### Search over pressure for a target density in Ga2B3P2N3 (Cm)

Calculations with PET-MAD-S 1.6 in UPET were run to find the pressure that brings the density of Ga2B3P2N3 (Cm) to 4.73 g/cm³, within 0.02 g/cm³. Only the following settings are available for the runs: 0, 5, 10 and 15 GPa.

The first run, at 0 GPa, gives 4.45 g/cm³. It is known that pressure raises the density. As the current value is too low, the next setting is 10 GPa, and it gives 4.67 g/cm³. From a linear estimate through the last two runs, the target lies at about 12.7 GPa. The closest setting, 15 GPa, gives 4.77 g/cm³. No setting reaches the target. The results for the neighbouring settings 10 GPa and 15 GPa lie on either side of 4.73 g/cm³, but neither is within the tolerance. Closest is 15 GPa, at 4.77 g/cm³. A straight line between the two results crosses 4.73 g/cm³ at about 13.0 GPa.